My aim is a crystal among 10 films with (100) faces with a work function of 4.76 eV, give or take 0.05 eV. I run PBEsol calculations in VASP for one candidate after another. Earlier calculations already provide the mean nearest-neighbour distance of each candidate. I list these values here.

```
candidate       crystal structure    film  mean nearest-neighbour distance (Å)
Fe2Co(100)                   Fmmm   4.2 Å                                 2.36
Ca2Pd2Ge(100)                Fdd2   9.9 Å                                 2.65
Ni6Pt(100)                   C2/m   5.0 Å                                 2.41
ZrTi(100)                    Pmmn   6.1 Å                                 2.82
TiSi2(100)                   Fddd   4.8 Å                                 2.45
AlWMo(100)                   I4mm   4.8 Å                                 2.57
LaInRh2Sb(100)               I4mm   6.6 Å                                 2.62
CaCoNiAs2(100)              I-4m2   4.0 Å                                 2.33
Sc3Al2N5(100)                C2/m   8.8 Å                                 1.96
MoO2(100)                  rutile  11.5 Å                                 1.93
```

Earlier results for films with (100) faces show that those with a larger mean nearest-neighbour distance mostly have a smaller work function, and I used this to guide my choice. Starting with CaCoNiAs2(100), I get 4.65 eV for the work function. The value is too low. So the next pick is Sc3Al2N5(100), whose mean nearest-neighbour distance is smaller, at 1.96 Å. It gives 4.72 eV. This crystal is the one that matches the target of 4.76 eV, so the search is complete.